Dependence of the volume per atom of AlPtMo6 (Pm-3) on biaxial strain in the (110) plane

The aim is the biaxial strain in the (110) plane that brings the volume per atom of AlPtMo6 (Pm-3) to 15.54 Å³ within 0.03 Å³. The calculations use PET-OMat-S in UPET. Calculations are available only at -1.6, -0.8, 0, +0.8 and +1.6 %.

At +0.8 %, the first calculation yields 15.65 Å³.

It is known that stretching a crystal usually gives it more volume. As the result was too high, the search moved to −0.8 % and obtained 15.40 Å³.

From the last two runs, a linear estimate puts the target at about +0.10 %. The closest available setting is 0 %, which gives 15.53 Å³.

The target of 15.54 Å³ is thus met within the tolerance, and the search stops here.

In order of execution, the runs are as follows.

| strain (%) | volume per atom (Å³) |
|---|---|
| 0.8 | 15.65 |
| −0.8 | 15.40 |
| 0 | 15.53 |